The target is a density of 3.644 g/cm³ for GeBr4 (P2_1/c), within 0.010 g/cm³, and the setting to be found is the biaxial strain in the (001) plane. All runs use rev-vdW-DF2 in Quantum ESPRESSO. The available settings are limited to 0, +1.5, +3 and +4.5 %, and no runs are possible between or beyond them.

The search begins at 0 %. The result is 3.800 g/cm³.

So far the result is too high. It is known that stretching a crystal usually lowers its density, and this points to +3 % as the next setting. That run gives 3.642 g/cm³.

This meets the tolerance, and no further runs are needed.